# Finding the pressure that gives Al2GaAs2P (P3m1) a chosen band gap

This example asks at which pressure the band gap of Al2GaAs2P (P3m1) equals 1.103 eV, to within 0.007 eV. We answer it by calculations in VASP 6.6.1 with PBEsol. Calculations are available only at the following settings: 0, 1.5, 3, 4.5 and 6 GPa.

At 1.5 GPa, the first calculation gives 1.175 eV.

The value is too high. Since one run cannot tell us in which direction to move, we try a second setting, 3 GPa, and obtain 1.138 eV.

A straight line through the last two runs reaches the target at about 4.4 GPa. The nearest available setting is 4.5 GPa, which gives 1.103 eV.

So the answer is 4.5 GPa, where the value is 1.103 eV. The search needed three runs.